Using r2SCAN in the unnamed code, we calculate the effective hole mass of one candidate at a time, looking among 11 crystals that contain calcium for one that gives 0.46 mₑ within 0.06 mₑ.

Here is the band gap for each candidate, as found in earlier calculations.

```
candidate,band gap (eV)
SrCaO2 (P-3m1),3.6
Ca2Mg4TeS5 (C2/m),2.1
CaWPb2O6 (I4/m),2.4
BaSr2CaSb2O (I4mm),1.3
Sr2Ca2BiSbO (I4mm),1.2
CaZnO2 (P-4m2),1.7
Ba4CaZr5O15 (Cmmm),3.7
Ca6SeS5 (P-62m),2.9
CaMgAlAgS4 (I-4),2.7
Ca2ZnO3 (P-3m1),3.8
SrCaCd4As4 (C2/m),0.7
```

For crystals that contain calcium, earlier results suggest that a larger band gap usually goes with a larger effective hole mass. This helps us decide which candidate to try.

1. Our first calculation is for Ca2ZnO3, with a result of 0.93 mₑ.
2. Too high. The next candidate should have a smaller band gap, so we take SrCaO2, at 3.6 eV, and get 0.87 mₑ.
3. From a linear estimate through the last two points, the target lay near a band gap of 2.2 eV. The nearest candidate left was Ca2Mg4TeS5, with 2.1 eV. Its result was 0.44 mₑ.

This is within the tolerance of the target, so this crystal is the one we were looking for.